A crystal with a given density among crystals that contain boron

Search over 11 crystals that contain boron for a density of 4.205 g/cm³ within 0.200 g/cm³. Method: PBEsol in Quantum ESPRESSO, one candidate per run.

Candidates with their known mean atomic mass:

```
candidate,structure,mean atomic mass (u)
AlGaBP3,Imm2,33.4
Al2InB3N6,Cm,23.8
ScIn3B2N6,Cm,41.3
AlBPN,I2_12_12_1,20.7
BSi2N,Pmm2,20.2
AlB2N3,I-4m2,15.1
MoB,I4_1/amd,53.4
HfAlB4,Pmmm,41.5
Al6GaBN8,F-43m,22.2
InBSeF4,F-43m,40.1
ScBSb2,Amm2,74.8
```

For crystals that contain boron, earlier results link a higher mean atomic mass mostly to a higher density. The next candidate is picked accordingly. For AlGaBP3, tried first, the density comes out at 3.245 g/cm³. Too low, hence HfAlB4, with mean atomic mass 41.5 u, which is higher. It gives 7.549 g/cm³. Linear estimate from the last two results: mean atomic mass about 35.2 u. Closest remaining: InBSeF4 at 40.1 u, result 4.980 g/cm³. No remaining candidate lies in the required mean atomic mass window of 33.4 u to 40.1 u, which follows from the results and the rule that guided the search. The search therefore stops here, after three runs. Closest was InBSeF4, at 4.980 g/cm³.